### Searching among crystals of three elements for a given band gap

This section seeks, among 9 crystals of three elements, a crystal whose band gap equals 1.562 eV to within 0.070 eV, with each candidate calculated in turn using PBE+D3 as implemented in Quantum ESPRESSO 7.5. The calculations start from crystal structures that had already been relaxed with PBEsol.

For all candidates the mean atomic mass is known in advance, as the following table shows.

| candidate | structure | mean atomic mass (u) |
|---|---|---|
| SrCaO2 | P4/mmm | 39.9 |
| Zn4SeS3 | Amm2 | 54.6 |
| AgInTe2 | R-3m | 119.5 |
| AlBP2 | R3m | 24.9 |
| GaInSb2 | P-4m2 | 107.0 |
| GaAlAs2 | P-4m2 | 61.6 |
| InAgSn | Amm2 | 113.8 |
| GaAlP2 | R3m | 39.7 |
| CuAuSn2 | Pmma | 124.5 |

Previous results for crystals of three elements suggest an opposing trend: where the mean atomic mass is higher, the band gap is mostly smaller, and the search draws on this. Starting with AgInTe2, the calculation gives a band gap of 0.000 eV. With the value too low, the next choice is GaAlAs2, which has a lower mean atomic mass of 61.6 u and gives 1.085 eV. A linear estimate based on the last two results suggests a mean atomic mass of about 36.1 u. Of the remaining crystals, GaAlP2 (39.7 u) lies nearest to this, and its result is 1.588 eV. With this result, the crystal in question is identified as the one that was sought, after three runs in total.